Runs with PBEsol in Quantum ESPRESSO are used to find the pressure that brings the volume per atom of AlCdSbS4 (I-4) to 21.520 Å³, within 0.200 Å³. The choice is limited to 0, 1.5, 3, 4.5 and 6 GPa, since runs are possible only there.

At 0 GPa, the first run gives 24.568 Å³. 1.5 GPa comes next and gives 23.400 Å³. It was chosen because the value so far is too high and pressure lowers the volume per atom. A straight line through the last two runs reaches the target at about 3.9 GPa. The nearest available setting, 4.5 GPa, gives 21.607 Å³. That lies close enough to the target of 21.520 Å³, and the search stops here.